# Matching a required volume per atom among crystals that contain molybdenum

Which of 13 crystals that contain molybdenum has a volume per atom of 15.660 Å³, within 0.500 Å³? The volume per atom is calculated with optB88-vdW in CP2K for one candidate at a time. The candidates and their known mean atomic masses are as follows.

```
candidate             mean atomic mass (u)
W3MoTe6Se2 (Pm)                        131
Mo2Te3Se (P2_1/m)                      109
TiMo (R-3m)                             72
Mo2Te3S (Imm2)                         101
WMoTe2Se2 (P3m1)                       115
TiMo (CsCl type)                        72
WMo2TeO12 (Cm)                          43
NbMoSe4 (Cm)                            84
MoS2 (P6_3/mmc)                         53
MoC (NiAs type)                         54
TaNbWMoSe8 (Pmm2)                       99
Ta3Mo2 (R-3m)                          147
BaMo2Se2O11 (Cmc2_1)                    41
```

For crystals that contain molybdenum, previous results indicate that the volume per atom is mostly larger where the mean atomic mass is higher. The search uses this to select candidates. The first candidate is Mo2Te3S, whose volume per atom comes out as 25.470 Å³. This is too high, so a crystal with a lower mean atomic mass comes next: BaMo2Se2O11, with a mean atomic mass of 41 u. It gives 15.715 Å³. The value matches 15.660 Å³ within the tolerance, so this is the crystal sought.